The goal is to find the strain along [11-20] under uniaxial stress that brings the minimum direct gap of ZnS (R3m) to 1.876 eV, with a tolerance of 0.009 eV. Each run is a vdW-DF3-opt1 calculation in Quantum ESPRESSO 7.5. The structures used here come from an earlier relaxation with r2SCAN. The available runs cover 0, +1.2, +2.4 and +3.6 %, and no other settings.

The first run, at +2.4 %, gives 1.905 eV. The result is too high, but a single run cannot tell us which way to move. A second run at +1.2 % gives 1.949 eV. Fitting a straight line through the last two runs gives about +3.2 % for the target. The next run is therefore at +3.6 %, the nearest available setting, and gives 1.860 eV. The target of 1.876 eV sits between the results for +2.4 % and +3.6 %, but no setting lies between these two, and neither result is within the tolerance. The closest is +3.6 %, with 1.860 eV. A straight line through both results hits the target at about +3.2 %.